Which of 14 crystals that contain calcium has a mean nearest-neighbour distance of 2.94 Å, within 0.05 Å? The mean nearest-neighbour distance is calculated one candidate at a time with PBEsol in VASP 6.6.1.

We already have the mean atomic mass for every candidate, as follows.

```
candidate,structure,mean atomic mass (u)
CaYbMg4,P-6m2,52
CaH2CS3Cl,C2/m,23
SrCaRu4P4,Cmmm,66
CaFeH3,cubic perovskite,20
SrCaPd8Sn4,I422,104
CaGe2,rutile,62
SrCaN,P2/c,47
CaScFe4,F-43m,51
Ca2MgTe3,P-3m1,81
CaHfPb2O6,P4mm,73
Ca4AsPO,I4mm,40
CaSnSe2,P4/mmm,79
CaNiAuP2,I-4m2,72
CaGeN2,R-3m,35
```

In earlier results for crystals that contain calcium, mean atomic mass and mean nearest-neighbour distance mostly rise together. We pick candidates with this in mind.

The search begins with CaFeH3. The calculated mean nearest-neighbour distance is 1.88 Å.

The result falls short of the target. We move to CaSnSe2, with a higher mean atomic mass of 79 u, and get 2.96 Å.

This crystal is the one that was looked for.